This section finds the biaxial strain in the (0001) plane that gives Ti2CS (P6_3/mmc) a volume per atom of 12.73 Å³. The tolerance is 0.04 Å³. PW91 calculations in VASP are used. Only the settings -2, -1, 0, +1 and +2 % can be used.

At 0 %, the first run gives 12.54 Å³. The last result is too low, and stretching a crystal usually gives it more volume. The next setting is +1 %. It yields 12.72 Å³. That is close enough to 12.73 Å³. No further runs are needed.